This section finds, by r2SCAN+D3(BJ) calculations in VASP, the pressure at which the density of AlB3N4 (C2/m) comes within 0.020 g/cm³ of 2.708 g/cm³. Calculations are available only at 0, 2, 4 and 6 GPa.

The search begins at 0 GPa with a result of 2.448 g/cm³. It is known that pressure raises the density. As the value so far is too low, the search continued with 4 GPa. The result was 2.700 g/cm³. This meets the target within the tolerance. No further runs were made.